Search over strain along [0001] under uniaxial stress for a specified phonon-limited electron mobility at 300 K across the stress of GaInP2 (P3m1)

The aim is to establish, by PBEsol calculations in Quantum ESPRESSO 7.5, the strain along [0001] under uniaxial stress at which the phonon-limited electron mobility at 300 K across the stress of GaInP2 (P3m1) equals 2036.1 cm²/(V s) to within 30.0 cm²/(V s). Mobilities combine HSE06 bands (VASP) with GGA electron–phonon couplings (Quantum ESPRESSO). Only the settings -1, -0.5, 0, +0.5 and +1 % are available for calculation.

We began at 0 %, which gives 2178.5 cm²/(V s). That is too high. To establish the direction, a second run at +1 % was made, giving 2464.0 cm²/(V s).

A straight line through the last two runs reaches the target at about -0.50 %. The nearest available setting is -0.5 %, which gives 2035.7 cm²/(V s). This is within tolerance of the target, so the search ends after three runs.